I looked for the biaxial strain in the (0001) plane at which the density of WS2 (R3m) hits 8.587 g/cm³ (tolerance 0.020 g/cm³), using GFN1-xTB in tblite. Runs are only available at -3.6, -2.4, -1.2 and 0 %.

At 0 % the result is 8.098 g/cm³. The value is too low, and since stretching a crystal usually lowers its density, the next run uses −1.2 %. It gives 8.256 g/cm³.

A linear estimate from the last two runs points to about −3.7 %, so I ran the nearest setting, −3.6 %: 8.589 g/cm³. That is close enough, so the search stops after three runs.